Among 16 crystals of three elements I want to find one with a band gap of 1.15 eV, within 0.10 eV. The band gap is computed with PBE+D3(BJ) in GPAW for one candidate after another. For the structures I relied on a prior relaxation with LDA, a separate method from the one behind these numbers. The following table gives the mean atomic mass of the candidates, which is known beforehand.

| candidate | structure | mean atomic mass (u) |
|---|---|---|
| GaIn3As4 | P-43m | 89.2 |
| In4SbAs3 | P-43m | 100.7 |
| Al6CuAg | P4/mmm | 41.7 |
| Al2SbAs | P3m1 | 62.7 |
| ZnCdSe2 | R3m | 83.9 |
| CuBSe2 | I-42d | 58.1 |
| MgZnO2 | P-4m2 | 30.4 |
| BiSeBr | Pnma | 122.6 |
| AlCuSe2 | I-42d | 62.1 |
| In4Bi3Sb | P-43m | 151.0 |
| Al2AsP | P3m1 | 40.0 |
| Cd4PbSe5 | Imm2 | 105.2 |
| SrAgAs | P6_3/mmc | 90.1 |
| RbLiO | P6_3/mmc | 36.1 |
| CaSnO3 | P4mm | 41.4 |
| Na2SeO4 | Fddd | 27.0 |

Within crystals of three elements, earlier results point to a trend: the mean atomic mass and the band gap mostly move in opposite directions. I choose the next candidate with this in mind.

I start with In4SbAs3, whose band gap comes out at 0.00 eV. Too low, then. I move to Al2SbAs, whose mean atomic mass is lower at 62.7 u, and get 0.54 eV. The value falls short, so I look for a lower mean atomic mass and pick CaSnO3, at 41.4 u. Its result is 1.90 eV. Drawing a straight line through the two latest points, I expect the target at a mean atomic mass of about 53.1 u. I take CuBSe2, at 58.1 u, the nearest one left, and obtain 1.62 eV. Since the value lies above the target, I choose a crystal with a higher mean atomic mass. This is AlCuSe2 (62.1 u), which gives 1.10 eV. This is near enough to 1.15 eV, and I take this crystal as the one sought.